The question is what biaxial strain in the (001) plane brings the density of ThO2 (fluorite) to 10.479 g/cm³, give or take 0.030 g/cm³. It is settled by PBEsol+D3(BJ)-ATM calculations in the unnamed plane-wave code. No setting other than -2, -1, 0, +1 and +2 % can be run.

The search begins at 0 %, which gives 10.350 g/cm³. The value so far is too low. Since stretching a crystal usually lowers its density, the next setting is -2 %, on the side this points to. It gives 10.629 g/cm³.

The last two runs, joined by a straight line, point to about -0.9 %. The run is made at -1 %, the nearest setting, and gives 10.489 g/cm³. This lies close enough to the target of 10.479 g/cm³, and the search stops after three runs.

All runs described above, in the order they were made:

| strain (%) | density (g/cm³) |
|---|---|
| 0 | 10.350 |
| -2 | 10.629 |
| -1 | 10.489 |